The question here is which biaxial strain in the (0001) plane gives AlGaO3 (R-3) a mean nearest-neighbour distance of 1.8527 Å, to within 0.0030 Å. Calculations with PBEsol, run in VASP, are used to answer it. The possible settings for a run are limited to -3, -1.5, 0, +1.5 and +3 %, so the answer has to be found among these values.

Run 1 is made at 0 %. It gives 1.8836 Å. The present result is too high, and stretching a crystal usually moves its atoms apart. This points to -3 % as the next setting. There the value comes out at 1.8519 Å. The result lies close enough to the target of 1.8527 Å, and the search stops after two runs. For reference, interpolating between the runs gives about -2.92 % as the setting for exactly 1.8527 Å.